The aim was to find which of 12 crystals that contain sodium had a band gap of 0.6 eV, within 0.1 eV. The band gap was calculated for one candidate at a time with G0W0@PBE in VASP. These calculations used structures relaxed previously with PBEsol.

For all candidates the mean atomic mass was known in advance:

```
candidate	structure	mean atomic mass (u)
NaAlH4	I4_1/a	9.00
Na2MoSnO6	R-3	35.66
NaSbTe2	P3m1	99.99
NaLi2Sb	Heusler	39.66
Na2Li2TeSe	R3m	44.41
NaNbS3	R3c	42.42
Na2LiSb	P6_3mc	43.67
Cs2NaScI6	Fm-3m	109.52
NaInS2	R-3m	50.48
KNaTaNbO6	Pmmm	43.19
K3NaH4	Pm-3m	18.04
KNaH2	P4/mmm	16.03
```

Previous results for crystals that contain sodium indicated that the band gap mostly fell as the mean atomic mass rose, those with a higher mean atomic mass having a smaller band gap. The search followed this.

For Na2LiSb, the first candidate, the band gap came out as 1.4 eV. Too high, so the search moved to a higher mean atomic mass, choosing NaInS2 at 50.48 u. It gave 2.9 eV. With NaInS2, the result moved away from the target despite its mean atomic mass. The rule of thumb did not hold here, and the search went on. Being too high, the result pointed to a higher mean atomic mass. NaSbTe2 (99.99 u) was calculated next and gave 0.6 eV. This was the crystal that was sought, and the search stopped after three runs.